The aim is to find the biaxial strain in the (001) plane at which MgZn2O3 (I-4m2) has a mean nearest-neighbour distance of 1.9803 Å (within 0.0006 Å), using vdW-DF-C09 calculations carried out with SIESTA. Only the settings -2.4, -1.2, 0, +1.2 and +2.4 % were accessible in the calculations.

The search begins at 0 %, where the result is 1.9785 Å. It is known that stretching a crystal usually moves its atoms apart. With the current value too low, +1.2 % is chosen next and yields 1.9807 Å.

With 1.9807 Å at +1.2 %, the target is met after two runs. Between the runs, interpolation gives about +0.98 % as the setting for exactly 1.9803 Å.